This part searches for a value of the share of Si replaced by Sn that brings the band gap of Si2GeN4 (I-42d) to 0.926 eV. Results within 0.100 eV count as a match. The method is LDA, and the program is CP2K. Results can be computed for 0, 25, 50, 75 and 100 %, but not for any other setting.

The first run, at 75 %, gives 1.312 eV. The result is above the target. With only one run, the direction is not yet known. A second run at 25 % gives 2.811 eV. The last step went the wrong way. So the next run is at 100 %, on the other side. It gives 0.971 eV. The target of 0.926 eV is met within the tolerance. The search took three runs.